Biaxial strain in the (001) plane and the density of Nb5VN3 (Cm)

This part of the data set records a search for the biaxial strain in the (001) plane that brings the density of Nb5VN3 (Cm) to 7.799 g/cm³, to within 0.010 g/cm³, using calculations with PBE in Quantum ESPRESSO 7.5. The settings available for runs are -1.5, -0.75, 0, +0.75 and +1.5 %, and each run uses exactly one of them.

At 0 %, the starting point, the calculation yields 7.871 g/cm³. The value so far was too high, and since stretching a crystal usually lowers its density, the search moved to +0.75 %, which gave 7.803 g/cm³. As this lies within the tolerance of the target, the search ended at this point.